### LiNbO3 (R3c): adjusting share of Li replaced by Cu to reach a set lattice parameter a

The question was at which share of Li replaced by Cu the lattice parameter a of LiNbO3 (R3c) reaches 5.127 Å, within 0.001 Å. We answered it with r2SCAN+D3(BJ) calculations in the unnamed plane-wave code. The possible settings were 0, 7.14, 12.5 and 25 %, and runs were restricted to these.

We started at 0 %, which gave 5.111 Å. After the first run at the end of the range gave too low a value, the only settings left were on one side of it. We ran 12.5 % next. The result was 5.127 Å. This was within the tolerance, so the search ended after two runs.